K2S (antifluorite): setting the lattice parameter a by pressure

Target: a lattice parameter a of 6.84 Å for K2S (antifluorite), within 0.03 Å. The setting varied is pressure, and each run uses PBE in GPAW 26.7.0. Runs can be performed only at 0, 2, 4, 6 and 8 GPa.

A first run at 0 GPa yields 7.44 Å. The value so far is too high. Since pressure usually shortens the lattice parameters, the next setting is 2 GPa, which gives 7.23 Å. From the last two runs, a linear estimate places the target at roughly 5.7 GPa. The run at 6 GPa, the nearest setting, yields 6.95 Å. The straight line through the two most recent runs meets the target at about 7.6 GPa. At 8 GPa, the nearest setting, the result is 6.85 Å. The result is close enough to the target, and no further runs are needed.